**A crystal with a target volume per atom from a set of crystals that contain silicon**

The aim is to find which of 9 crystals that contain silicon has a volume per atom of 12.231 Å³, within 0.500 Å³. The volume per atom is calculated with PET-OMat-S in UPET 0.3.1, one candidate at a time. Known values of the mean atomic mass for the candidates:

```
candidate,structure,mean atomic mass (u)
TiNbSi2,Pmmm,49.2
SiGeSnN4,P2_1/m,39.4
NiAuSi2,Pmn2_1,78.0
SiSnPbC,Pmm2,91.5
Si7GeSn2,Imm2,50.7
Co4Ni4Si3Ge,Pm,52.3
Hf4PtSi3,Pm,124.2
CaZnSi2O6,C2/c,25.8
Pd2SiO4,spinel,43.6
```

In crystals that contain silicon, earlier results link a higher mean atomic mass mostly to a larger volume per atom. This trend guides which candidate comes next.

Si7GeSn2 comes first and gives 23.441 Å³. Since the value exceeds the target, CaZnSi2O6 follows, with a lower mean atomic mass (25.8 u) and a result of 11.590 Å³. The result is too low. Next is SiGeSnN4, whose mean atomic mass is higher (39.4 u), giving 13.325 Å³. No untried candidate has a mean atomic mass between 25.8 u and 39.4 u, the interval that the results and the search rule give for a target of 12.231 Å³. The search therefore stops here. The nearest value was 11.590 Å³, for CaZnSi2O6.